The aim is to find, among 13 films with (110) faces that contain arsenic, one with an ionisation energy of 4.94 eV to within 0.04 eV. I compute the ionisation energy for one candidate at a time using PBEsol in VASP 6.6.1.

Earlier calculations give the mean nearest-neighbour distance for each candidate, as summarised below.

| candidate | crystal structure | film | mean nearest-neighbour distance (Å) |
|---|---|---|---|
| Ga3AsP2(110) | Cmc2_1 | 3.8 Å | 2.308 |
| MgGeAs2(110) | I-42d | 10.6 Å | 2.450 |
| In5Sb3As2(110) | – | 12 Å, As at the surface | 2.730 |
| ZnSnAs2(110) | I-42d | 4.1 Å | 2.465 |
| GaAs(110) | zinc blende | 10.1 Å | 2.437 |
| Sb2AsS2(110) | C2/m | 3.7 Å | 2.443 |
| In2AsP(110) | – | 9 Å, P at the surface | 2.564 |
| Al5As2P3(110) | – | 10 Å, As at the surface | 2.361 |
| MgSnAs2(110) | I-42d | 4.3 Å | 2.535 |
| Ga2SbAs(110) | – | 9 Å, As at the surface | 2.524 |
| GaAlAs2(110) | Pmn2_1 | 7.2 Å | 2.500 |
| Ga5As3P2(110) | – | 10 Å, P at the surface | 2.399 |
| Cd2As2O7(110) | C2/m | 5.5 Å | 1.800 |

Among films with (110) faces that contain arsenic, a larger mean nearest-neighbour distance has mostly gone with a lower ionisation energy in earlier results, and I rely on this to choose among the candidates. For the first candidate, Ga5As3P2(110), the calculation gives 5.12 eV. The value lies above the target, so I select Sb2AsS2(110), with a larger mean nearest-neighbour distance of 2.443 Å. I find 4.91 eV. Sb2AsS2(110) meets the target with 4.91 eV, reached after two runs.